We searched for the share of Si replaced by In that brought the distance to the site's neighbours of TiTaSi2Ge2 (C2) to 2.8490 Å, within 0.0060 Å, using r2SCAN calculations in VASP. The available settings were 0, 8.33, 12.5 and 25 %, and no runs were made at other values.

At 0 %, the first calculation gave 2.7289 Å. The first result, obtained at the end of the available range, was too low. Only one direction was left to search, and 8.33 % was tried next. It gave 2.8187 Å. A straight line through the last two runs reached the target at about 11.1 %. The nearest available setting was 12.5 %, which gave 2.8326 Å. Since the last step had not gone far enough, the next run was at 25 %. The result was 2.8530 Å. At 25 %, the value of 2.8530 Å met the target of 2.8490 Å. In total, four runs were needed. By interpolating between the runs, we estimated that exactly 2.8490 Å lay at about 22.55 %.